# A search over the pressure for a target mean nearest-neighbour distance of Ag2PH2Cl (Amm2)

This search targets a mean nearest-neighbour distance of 1.932 Å (within 0.005 Å) for Ag2PH2Cl (Amm2) by varying the pressure. All runs use PBE+D3(BJ) in VASP 6.6.1. The settings available to me were 0, 3, 6 and 12 GPa, and I have no results in between.

I begin at 0 GPa, where I find 1.991 Å.
At this point my result was too high. It is known that pressure usually brings the atoms closer together, so the next setting I chose was 3 GPa, and it yielded 1.929 Å.
This is close enough to 1.932 Å to meet the tolerance, and I stopped there.